### Which strain along [0001] under uniaxial stress gives Ba2AgAuBi2 (P-6m2) the wanted volume per atom

Search for Ba2AgAuBi2 (P-6m2): at what strain along [0001] under uniaxial stress is the volume per atom equal to 30.37 Å³, within 0.04 Å³? Each run is an LDA calculation in VASP 6.6.1. Runs are available only at -3, -2, -1 and 0 %.

Run 1 at -3 % gives 30.05 Å³.

Current value: too low. It is known that stretching a crystal usually gives it more volume. That points to -1 %, which gives 30.46 Å³.

Since the target falls between the runs at -3 % and -1 %, -2 % is tried next. It gives 30.26 Å³.

No available setting hits 30.37 Å³. Between -2 % and -1 % the result crosses the target, but both ends fall outside the tolerance. Nearest: -1 %, 30.46 Å³. Straight-line estimate: about -1.5 %.